Screening crystals of space group Fd-3m that contain nitrogen by shear modulus

We want a crystal among 8 crystals of space group Fd-3m that contain nitrogen whose shear modulus is 78.20 GPa to within 3.00 GPa. Each candidate is calculated separately with PET-OMat-S in UPET.

The table lists the volume per atom of each candidate, taken from earlier calculations.

```
candidate	volume per atom (Å³)
Si3N4	8.43
Zr3N4	13.73
NbCrN2	9.87
YScN2	13.12
TiCrN2	9.15
Hf3N4	13.29
Ge3N4	10.24
Sn3N4	13.63
```

Earlier results for crystals of space group Fd-3m that contain nitrogen show that those with a larger volume per atom mostly have a lower shear modulus. This guides the choice.

The search starts with NbCrN2, which yields 110.15 GPa. To bring the value down, the next choice has a larger volume per atom: Ge3N4, with 10.24 Å³, giving 159.18 GPa. The rule of thumb fails for Ge3N4, whose result is further from the target. Since the volume per atom does not tell the whole story, the search continues. Since the value exceeds the target, we pick Hf3N4, with a larger volume per atom of 13.29 Å³. Its result is 79.04 GPa. The result meets the target, so this crystal ends the search.